### Determination of the pressure at which CaSi (Cmcm) attains a prescribed density

It is asked at which pressure the density of CaSi (Cmcm) reaches 2.536 g/cm³, within 0.010 g/cm³. The question is answered by calculations with r2SCAN in the unnamed code. The settings open to calculation are restricted to 0, 2, 4, 6 and 8 GPa.

The first run, at 8 GPa, gives 2.671 g/cm³. The value obtained so far is too high. Since pressure raises the density, the next run is made at 6 GPa, which gives 2.608 g/cm³. A linear estimate from the last two runs places the target at about 3.7 GPa. The run is therefore made at 4 GPa, the nearest available setting, and yields 2.541 g/cm³. The deviation from the target of 2.536 g/cm³ is within the tolerance, so the search stops here, after three runs in all.